Search for a specified effective electron mass in crystals that contain sulfur

This section identifies which of 9 crystals that contain sulfur reaches an effective electron mass of 0.614 mₑ to within 0.010 mₑ. Each candidate is calculated in turn with r2SCAN in VASP. The crystal structures had been relaxed with r2SCAN+rVV10 before these calculations.

The minimum direct gap of each candidate is known from earlier calculations and is listed below.

```json
[
  {"candidate": "Ga3AsSeS2", "structure": "Cm", "minimum direct gap (eV)": 0.6},
  {"candidate": "GeSnS3", "structure": "P2_1/c", "minimum direct gap (eV)": 1.9},
  {"candidate": "GeBiSb3S7", "structure": "P3m1", "minimum direct gap (eV)": 0.7},
  {"candidate": "MgSnS2", "structure": "P4/nmm", "minimum direct gap (eV)": 1.2},
  {"candidate": "HgPbS2", "structure": "P3m1", "minimum direct gap (eV)": 1.2},
  {"candidate": "PbSnS2", "structure": "P3m1", "minimum direct gap (eV)": 1.1},
  {"candidate": "CdSn5S6", "structure": "Pm", "minimum direct gap (eV)": 0.9},
  {"candidate": "Ge2Sn2Se3S", "structure": "Pm", "minimum direct gap (eV)": 1.0},
  {"candidate": "ZnPbS2", "structure": "P3m1", "minimum direct gap (eV)": 1.7}
]
```

Among crystals that contain sulfur, a larger minimum direct gap mostly goes with a larger effective electron mass, according to earlier results. The search uses this trend.

We start with Ga3AsSeS2, which gives 0.368 mₑ. Being below the target, the result calls for a larger minimum direct gap. The next candidate, PbSnS2 at 1.1 eV, gives 0.535 mₑ. This is below the target, so a crystal with a larger minimum direct gap is next: MgSnS2, with 1.2 eV. It gives 0.615 mₑ. With a result matching 0.614 mₑ, this crystal is the one sought, identified after three runs.